The task is to find, among 14 crystals of space group Cmmm, a crystal with a formation energy of -1.74 eV/atom within 0.09 eV/atom. We use r2SCAN in the unnamed code and treat the candidates one by one. Earlier calculations give the mean nearest-neighbour distance of each candidate, as the following table lists.

| candidate | mean nearest-neighbour distance (Å) |
|---|---|
| Ta5B6 | 2.092 |
| TiTa4Al18W | 2.691 |
| Mg7ZnSe8 | 2.708 |
| In3CoNi2 | 2.583 |
| HfTi3N4 | 2.144 |
| Ba2SrSn3O9 | 2.217 |
| Al3Ir5 | 2.591 |
| NaNb2O5 | 2.076 |
| Ta2S5 | 2.381 |
| Mn3Cd2Re3Ge4 | 2.582 |
| FeNiCl4 | 2.412 |
| NbMoSi4 | 2.648 |
| V5Al | 2.515 |
| Zr3NbN4 | 2.267 |

Among crystals of space group Cmmm, a larger mean nearest-neighbour distance mostly goes with a higher formation energy, as earlier results show. The search uses this relation to choose its candidates.

The search starts with Mg7ZnSe8. Its formation energy is -1.34 eV/atom. Since the result exceeds the target, the next candidate has a smaller mean nearest-neighbour distance. We take Al3Ir5 (2.591 Å) and find -0.64 eV/atom. Against the rule of thumb, the result for Al3Ir5 moves away from the target. The mean nearest-neighbour distance is thus only part of the picture, and we go on. We are above the target and move to Zr3NbN4, whose mean nearest-neighbour distance of 2.267 Å is smaller. This gives -1.74 eV/atom. With this crystal the search reaches its goal. It takes three runs in all.